# Search among crystals of space group P-6m2 by minimum direct gap

Which of 14 crystals of space group P-6m2 has a minimum direct gap of 0.545 eV, within 0.070 eV? The minimum direct gap is calculated for one candidate at a time with PBEsol+D3(BJ) in GPAW. With PBE+D3(BJ), the crystal structures had been relaxed prior to the calculations reported here.

For each candidate, the table gives the known mean atomic mass.

```json
[
  {"candidate": "AlBAsN", "mean atomic mass (u)": 32},
  {"candidate": "GeSiC2", "mean atomic mass (u)": 31},
  {"candidate": "GaBAsN", "mean atomic mass (u)": 42},
  {"candidate": "AlB5N6", "mean atomic mass (u)": 14},
  {"candidate": "Al2GaBN4", "mean atomic mass (u)": 24},
  {"candidate": "GaAlN2", "mean atomic mass (u)": 31},
  {"candidate": "In2SeS", "mean atomic mass (u)": 85},
  {"candidate": "GaInSeS", "mean atomic mass (u)": 74},
  {"candidate": "InSe", "mean atomic mass (u)": 97},
  {"candidate": "B2PN", "mean atomic mass (u)": 17},
  {"candidate": "InBAsN", "mean atomic mass (u)": 54},
  {"candidate": "AlGa5N6", "mean atomic mass (u)": 38},
  {"candidate": "AlBN2", "mean atomic mass (u)": 16},
  {"candidate": "GaSe", "mean atomic mass (u)": 74}
]
```

Guiding the choice is a trend seen in earlier results for crystals of space group P-6m2: a higher mean atomic mass mostly goes with a smaller minimum direct gap.

1. A first calculation, for GeSiC2, yields a minimum direct gap of 1.411 eV.
2. For InBAsN, chosen for its higher mean atomic mass of 54 u after a result that was too high, the calculation gives 0.717 eV.
3. This is too high, so a crystal with a higher mean atomic mass comes next: GaInSeS, whose mean atomic mass is 74 u. It gives 0.565 eV.

This is the crystal that was looked for, and the search ends here.